**Protocol: the strain along [0001] under uniaxial stress needed for a target transverse strain of BN (wurtzite)**

At which strain along [0001] under uniaxial stress does the transverse strain of BN (wurtzite) come to -0.079 %, within 0.020 %? I settle this with LDA calculations in the unnamed code. The protocol allows runs at -3, -1.5, +1.5 and +3 % and at no other settings.

My first calculation is at +3 %, with a result of -0.151 %. The result so far is too low. Since a crystal that is stretched in one direction usually shrinks across it, I move to -1.5 %, which gives 0.092 %. Drawing a straight line through the last two runs puts the target at roughly +1.7 %. I take +1.5 %, the nearest available, and get -0.078 %. That meets the target of -0.079 % within the tolerance, and the search ends after three runs.